**A search of films with (100) faces that contain oxygen for a target minimum direct gap**

We wish to identify which of 12 films with (100) faces that contain oxygen comes within 0.200 eV of a minimum direct gap of 2.748 eV. Each candidate is calculated separately in the unnamed plane-wave code with r2SCAN.

The table below lists the mean nearest-neighbour distance of each candidate, as known from earlier calculations.

| candidate | crystal structure | film | mean nearest-neighbour distance (Å) |
|---|---|---|---|
| CaLi2SiO4(100) | I-42m | 10.0 Å | 1.788 |
| ThAgPO(100) | P4/nmm | 7.9 Å | 2.412 |
| Pb3O4(100) | Pbam | 13.6 Å | 2.219 |
| ZrHf3O8(100) | Cmmm | 6.8 Å | 1.988 |
| ThSO(100) | P4/nmm | 3.9 Å | 2.468 |
| TiWO5(100) | Pmn2_1 | 3.8 Å | 1.771 |
| BAsO4(100) | I-4 | 6.9 Å | 1.488 |
| Sr2ZnCu2S2O2(100) | I4/mmm | 7.9 Å | 2.232 |
| MgZn4O5(100) | C2/m | 17.4 Å | 2.031 |
| LiLaTiO4(100) | P4/nmm | 9.4 Å | 2.017 |
| ScPO4(100) | I-4 | 11.4 Å | 1.592 |
| LiInO2(100) | I4_1/amd | 8.7 Å | 2.132 |

Among films with (100) faces that contain oxygen, a larger mean nearest-neighbour distance has mostly gone together with a smaller minimum direct gap in earlier results. This helps us decide which candidate to try next.

A first calculation is made for TiWO5(100). The result is 3.094 eV.

Since the value is too high, the next candidate should have a larger mean nearest-neighbour distance. We take ZrHf3O8(100) (1.988 Å) and find 4.561 eV.

Here the rule of thumb fails: the result for ZrHf3O8(100) is further from the target. The mean nearest-neighbour distance is a useful guide, but not a complete one. We are above the target, so we look for a larger mean nearest-neighbour distance. The choice falls on ThAgPO(100), with 2.412 Å, which gives 0.302 eV.

A linear estimate from the last two results suggests a mean nearest-neighbour distance of roughly 2.168 Å. Among those left, LiInO2(100) is the nearest, at 2.132 Å. Its result is 2.579 eV.

This crystal therefore meets the target of 2.748 eV, and the search is complete. It took four runs.